### Searching crystals that contain tin for a crystal with a target maximum zone-centre phonon frequency without LO shift

Goal: a maximum zone-centre phonon frequency without LO shift of 463.03 cm⁻¹ (tolerance 30.00 cm⁻¹) among 17 crystals that contain tin. Method: PET-MAD-S 1.6 in UPET 0.3.1, one candidate per run.

The table below lists the mean atomic mass of each candidate, which was already known.

| candidate | structure | mean atomic mass (u) |
|---|---|---|
| MgSn2Pb2Te5 | P4mm | 131 |
| GaSnSbS4 | I-4m2 | 63 |
| Si7Ge3Sn2 | Cm | 54 |
| GeSnC4 | P3m1 | 40 |
| Cu6SnPb | Pmm2 | 88 |
| Sn2Pb2Te3Se | C2/m | 139 |
| Si2Sn | Imm2 | 58 |
| Cu2AgSn | F-43m | 88 |
| Mg2AuSn | F-43m | 91 |
| Zn2Sn | antifluorite | 83 |
| Ti2SnC | P6_3/mmc | 57 |
| Si2Sn3C3 | P3m1 | 56 |
| Si2Ge3SnN8 | C2 | 36 |
| Si3Sn4Pb9 | P3m1 | 151 |
| NaSiSn | P4/nmm | 57 |
| Cs2SnPbCl6 | P4/mmm | 80 |
| CuAuPdSn2 | P3m1 | 121 |

Among crystals that contain tin, earlier results indicate that a higher mean atomic mass usually comes with a lower maximum zone-centre phonon frequency without LO shift. This tells me which candidate to try.

I began with Cs2SnPbCl6, whose maximum zone-centre phonon frequency without LO shift I calculated as 240.59 cm⁻¹.

To bring the value up, I picked Si7Ge3Sn2, with a lower mean atomic mass (54 u), and got 480.38 cm⁻¹.

With this result inside the tolerance, I have found the crystal, after two runs.